**Finding a target density of states near the Fermi level in crystals that contain ruthenium**

We search 11 crystals that contain ruthenium for one with a density of states near the Fermi level of 1.38 states/eV per atom, within 0.02 states/eV per atom. Each candidate is calculated separately with AM05 in VASP. The relaxed structures come from r2SCAN.

The table lists the known mean atomic mass of every candidate.

```
candidate    structure  mean atomic mass (u)
Ca2LiRuO6         I4/m                  28.4
IrRuO4            Cmmm                  59.5
Sr2RuSnO6       P4/mmm                  49.1
Zr2Ru3MoSi3       Amm2                  74.0
Al6CuRu2          C2/m                  47.5
Ru3CN2            Amm2                  57.2
Cu4Ru             R-3m                  71.1
ZrRuSi           P-62m                  73.5
TaNbCo2Ru2        Imm2                  99.0
Al5Ni2Ru3         P2/m                  55.6
AlRu2BiO6           R3                  53.4
```

Earlier results show a trend for crystals that contain ruthenium. A higher mean atomic mass usually comes with a higher density of states near the Fermi level. We choose candidates with this in mind.

For Zr2Ru3MoSi3, the first candidate, the density of states near the Fermi level is 0.59 states/eV per atom. Since the result is too low, the next candidate has a higher mean atomic mass: TaNbCo2Ru2, at 99.0 u, giving 1.37 states/eV per atom. The result meets the target of 1.38 states/eV per atom, so this is our crystal.